## Finding the share of S replaced by Te that gives PbS (rock salt) the wanted transverse speed of sound

Here the target is a transverse speed of sound of 1.903 km/s for PbS (rock salt), within 0.010 km/s, and the quantity we vary is the share of S replaced by Te. Calculations are done with PBE in VASP 6.6.1. Keep in mind that calculations are available only at 0, 25, 50, 75 and 100 %, so the answer has to be one of these settings.

The calculation at 100 % comes out at 1.741 km/s. A value that is too low at an extreme setting leaves only one direction open. Accordingly, 50 % was examined next, and it gave 1.835 km/s. A linear estimate from the last two points puts the target near 14 %. We take the closest setting, 25 %, and obtain 1.910 km/s. That is within the tolerance, which ends the search after three runs.